At what pressure does the mean nearest-neighbour distance of YGaN2 (P-4m2) reach 2.0824 Å within 0.0020 Å? Runs with optB88-vdW in CP2K 2026.2 settle this. Calculations are available only at 0, 2.5, 5 and 7.5 GPa, so the answer must be chosen from these settings.

At 0 GPa, the starting point, the result is 2.0967 Å. It is known that pressure usually brings the atoms closer together. The present value is too high, so the search moves to 5 GPa and obtains 2.0697 Å.

A straight line through the last two runs reaches the target near 2.6 GPa. The nearest available setting, 2.5 GPa, gives 2.0827 Å. The target of 2.0824 Å is thereby reached within the tolerance, after three runs in total.